Which of 9 crystals that contain niobium has a formation energy of −1.294 eV/atom, within 0.090 eV/atom? The formation energy is calculated for one candidate at a time with r2SCAN in VASP 6.6.1.

The following table gives, for each candidate, the volume per atom as found in earlier calculations.

| candidate | volume per atom (Å³) |
|---|---|
| YNb (CsCl type) | 23.613 |
| ZrNbNi2 (Pm) | 15.464 |
| NbMo5N6 (C2/m) | 10.140 |
| TaNbWP3 (Cm) | 15.363 |
| Ta2NbP3 (P-3m1) | 16.134 |
| SrNb2SnO6 (P4/mmm) | 13.202 |
| Li4Nb4SO7 (Cm) | 10.377 |
| HfNb5N6 (P-6m2) | 10.996 |
| K2NbBiO6 (Pmm2) | 13.817 |

Within crystals that contain niobium, earlier work shows that a higher formation energy is mostly found together with a larger volume per atom, and candidates are chosen accordingly. Starting with ZrNbNi2, one obtains −0.269 eV/atom. The result exceeds the target. The next candidate is therefore HfNb5N6, whose volume per atom is smaller at 10.996 Å³, and it yields −1.331 eV/atom. The result falls within the tolerance of the target, so this is the crystal being sought.